The question is which of 13 crystals of space group I4/mcm has a maximum zone-centre phonon frequency without LO shift of 316.63 cm⁻¹, within 20.00 cm⁻¹. The maximum zone-centre phonon frequency without LO shift is calculated for one candidate at a time with PBEsol in VASP.

The following table gives, for each candidate, the mean nearest-neighbour distance taken from earlier calculations.

\begin{tabular}{lr}
\hline
candidate & mean nearest-neighbour distance (Å) \\
\hline
InS & 2.686 \\
Al5Pd & 2.599 \\
InSe & 2.807 \\
RbInTe2 & 3.039 \\
TlAgI2 & 3.009 \\
InTe & 3.000 \\
In2Ag & 2.898 \\
CaBe2N2 & 1.813 \\
Al5Ni & 2.519 \\
Hf2Ga & 2.756 \\
Al2Cu & 2.508 \\
LaAlO3 & 2.022 \\
KBrF4 & 2.055 \\
\hline
\end{tabular}

Earlier results show a trend for crystals of space group I4/mcm: those with a larger mean nearest-neighbour distance mostly have a lower maximum zone-centre phonon frequency without LO shift. Candidates are chosen with this in mind.

The first candidate is Al5Ni, with a calculated maximum zone-centre phonon frequency without LO shift of 414.38 cm⁻¹. The result lies above the target. Moving to a larger mean nearest-neighbour distance, the next candidate is InS (2.686 Å), which gives 331.33 cm⁻¹. This crystal is therefore the one sought, and the search ends here.